Target: a lattice parameter c of 4.747 Å for LaScSi2O7 (C2), within 0.001 Å. Parameter: share of O replaced by N. Method: MACE-MPA-0 in MACE 0.3.16. Calculations are available only at the following settings: 0, 4.76, 7.14 and 14.29 %.

At 14.29 %, the calculated value is 4.760 Å. The first run used a setting at one end of the range, and its result was too high. Only settings on one side of it remain, so 4.76 % is run next. It gives 4.752 Å. The target has not yet been reached in this direction, and 0 % is tried next. The result is 4.747 Å. The deviation from the target is within the tolerance, which ends the search.

The following table lists all runs in chronological order.

| share replaced (%) | c (Å) |
|---|---|
| 14.29 | 4.760 |
| 4.76 | 4.752 |
| 0 | 4.747 |